This entry finds the share of Pd replaced by Pt at which the mean nearest-neighbour distance of Pd4SiGe3 (I4mm) reaches 2.5606 Å, within 0.0020 Å. Calculations with PBE in VASP 6.6.1 supply each value. Only the settings 0, 25, 50, 75 and 100 % are available for this search.

A first run at 100 % returns 2.5126 Å. The opening run takes the outermost setting and falls short of the target. No setting lies further out, so the next candidate is 75 %. It gives 2.5231 Å. The value moved toward the target without reaching it. A run further on, at 50 %, gives 2.5267 Å. Continuing the same way, the search tries 25 %, which yields 2.5545 Å. The last step moved the right way but not far enough, so the next run goes further, to 0 %. It gives 2.5595 Å. This lies within the tolerance, so the search stops here.